This section searches 14 crystals that contain silicon for one whose band gap is 5.77 eV, within 0.20 eV. Each candidate is calculated separately with mBJ in VASP. These calculations used structures relaxed in advance with r2SCAN. The following table gives the known mean atomic mass of every candidate.

```
candidate,structure,mean atomic mass (u)
Hf2SiSnO8,Cmm2,52.65
HfSi2GeO8,P-1,36.27
Si3As3N,P6_3/m,46.15
Si2Ge3SnN8,Pm,36.06
SiCO4,I4_1md,17.35
RuSi,P2_13,64.58
Si3Ge5Sn2C10,C2,40.25
Cd2SiGeO6,P2_1/c,42.15
Si3GeO8,Cmmm,23.74
Mg2SiO4,Pnma,20.10
ZnCu2SiTe4,I-42m,91.37
ZrSi3O8,Immm,25.29
Hf3SiO8,Immm,57.63
Si11C,C2,26.75
```

In selecting candidates, use was made of the observation that crystals that contain silicon with a higher mean atomic mass mostly have a smaller band gap, according to earlier results.

1. Starting with HfSi2GeO8, the calculated value is 4.65 eV.
2. The value falls short of the target. The next candidate therefore has a lower mean atomic mass: ZrSi3O8, at 25.29 u, which gives 4.63 eV.
3. Contrary to the rule of thumb, ZrSi3O8 gives a value further from the target. The mean atomic mass is therefore not the sole factor, and the search goes on. To raise the result, a candidate with a lower mean atomic mass is selected: SiCO4 (17.35 u), giving 6.67 eV.
4. A straight line through the last two results puts the target at a mean atomic mass of about 20.85 u. Of the remaining candidates, Mg2SiO4 comes nearest, with 20.10 u, and gives 7.19 eV.
5. For Mg2SiO4, the value departs from the target against the expected trend. This shows that other factors besides the mean atomic mass play a part. The search continues. To lower the result, a candidate with a higher mean atomic mass is selected: Si3GeO8 (23.74 u), giving 5.74 eV.

This crystal is therefore the one sought.